Target: a volume per atom of 14.9 Å³, within 0.2 Å³. Candidates: 14 crystals of space group P4/mmm that contain oxygen. Each is calculated in turn with r2SCAN in VASP.

Known mean atomic mass of the candidates:

\begin{tabular}{lr}
\hline
candidate & mean atomic mass (u) \\
\hline
ZrHfO4 & 56 \\
BaCaZr2O6 & 46 \\
Ca2SnPbO6 & 50 \\
Ba2LuTaO6 & 73 \\
Sr2HfPbO6 & 66 \\
BaSrHfSnO6 & 62 \\
KZr2BiO6 & 53 \\
Ba3HfPb2O9 & 77 \\
Y2TiAlO6 & 35 \\
KLaRu2O6 & 48 \\
ZrTiPb2O6 & 65 \\
LaMgNO & 48 \\
Sr2ZrHfO6 & 54 \\
LuAl2InO6 & 44 \\
\hline
\end{tabular}

Earlier results for crystals of space group P4/mmm that contain oxygen suggest that a higher mean atomic mass usually comes with a larger volume per atom. The search uses this.

First: Sr2HfPbO6. Result: 14.6 Å³.

Since the value is too low, Ba2LuTaO6 is tried next for its higher mean atomic mass of 73 u. It gives 14.9 Å³.

This is the crystal that was looked for, so the search ends.